This search finds the pressure that gives MoTe2 (P6_3/mmc) a lattice parameter a of 3.5179 Å, within 0.0010 Å. Each run is a rev-vdW-DF2 calculation in VASP. No setting other than 0, 0.5, 1 and 1.5 GPa can be run.

At 0 GPa, the first run yields 3.5342 Å. The current value is too high, and pressure usually shortens the lattice parameters. This points to 0.5 GPa as the next setting. It gives 3.5257 Å. Drawing a straight line through the last two points puts the target near 0.96 GPa. At 1 GPa, the nearest available setting, the value is 3.5174 Å. This matches the target within the tolerance. The search ends here, after three runs.